Finding the pressure that sets the mean nearest-neighbour distance of La2WMoN6 (Pmm2)

We seek the pressure that brings the mean nearest-neighbour distance of La2WMoN6 (Pmm2) to 2.034 Å. The tolerance is 0.001 Å. Calculations use SevenNet-0 in SevenNet 0.13.0. Calculations are available only at 0, 2.5, 5 and 10 GPa.

We start at 0 GPa. This gives 2.009 Å. The search began at an end of the available settings. That result falls short of the target. The next candidate is 2.5 GPa, on the only side left. It yields 2.022 Å. A straight line through the last two points meets the target near 4.8 GPa. We take 5 GPa, the nearest setting, which gives 2.030 Å. The last step went the right way but not far enough. The next run, at 10 GPa, gives 2.034 Å. The tolerance is met, and the search ends here.